### Search for the strain along [1-100] under uniaxial stress that gives Zr2Te3Se (P3m1) the wanted volume per atom

Calculations with rVV10 (unnamed code) were used to establish which strain along [1-100] under uniaxial stress brings the volume per atom of Zr2Te3Se (P3m1) to 30.17 Å³, with a tolerance of 0.03 Å³. Only the settings -2.4, -1.2, 0, +1.2 and +2.4 % were accessible in the calculations.

A value of 30.63 Å³ is obtained in the first run, at +2.4 %.

It is known that stretching a crystal usually gives it more volume. With the current value too high, +1.2 % is chosen next and yields 30.48 Å³.

A straight line through the last two runs reaches the target at about −1.3 %. The nearest available setting is −1.2 %, which gives 30.17 Å³.

That is close enough to 30.17 Å³, and the search concludes after three runs.